We look among 15 crystals of four elements for one with a mean nearest-neighbour distance of 2.49 Å, within 0.05 Å. Each candidate is calculated separately with PET-OMAD-S in UPET. The mean atomic mass is already known for every candidate and is listed below.

<table>
<tr><th>candidate</th><th>structure</th><th>mean atomic mass (u)</th></tr>
<tr><td>Ti4AlCoN2</td><td>P-6m2</td><td>38.2</td></tr>
<tr><td>Ta2NbMoC4</td><td>Cm</td><td>74.8</td></tr>
<tr><td>TaNbIn2O8</td><td>P2</td><td>52.6</td></tr>
<tr><td>AlGa3Sb3P</td><td>Cm</td><td>79.1</td></tr>
<tr><td>MgAlGaO4</td><td>Imma</td><td>26.4</td></tr>
<tr><td>NbNiSi2Ge2</td><td>C2</td><td>58.8</td></tr>
<tr><td>Cd5TeSe2S2</td><td>Imm2</td><td>91.2</td></tr>
<tr><td>KCSN</td><td>Pbcm</td><td>24.3</td></tr>
<tr><td>GaTlSeS</td><td>Fmmm</td><td>96.3</td></tr>
<tr><td>La2Sc2SiPb</td><td>I4mm</td><td>100.5</td></tr>
<tr><td>SnPbTeSe</td><td>P2_1/m</td><td>133.1</td></tr>
<tr><td>KNaGeAs2</td><td>C2</td><td>56.9</td></tr>
<tr><td>HfTiMo2Si8</td><td>Pm</td><td>53.6</td></tr>
<tr><td>Ag6SbPS6</td><td>R3</td><td>70.9</td></tr>
<tr><td>AlInB2N4</td><td>P3m1</td><td>27.4</td></tr>
</table>

Earlier results for crystals of four elements show that those with a higher mean atomic mass mostly have a larger mean nearest-neighbour distance. We use this to decide which candidate to try next.

1. The first candidate is MgAlGaO4, and its mean nearest-neighbour distance comes out as 1.94 Å.
2. As the value falls short of the target, the next candidate is chosen with a higher mean atomic mass. This is Ag6SbPS6 (70.9 u), which yields 2.36 Å.
3. A straight line through the last two results puts the target at a mean atomic mass of about 84.7 u. Of the crystals left, AlGa3Sb3P comes nearest (79.1 u), and it gives 2.50 Å.

This crystal matches the target of 2.49 Å, and the search ends after three runs.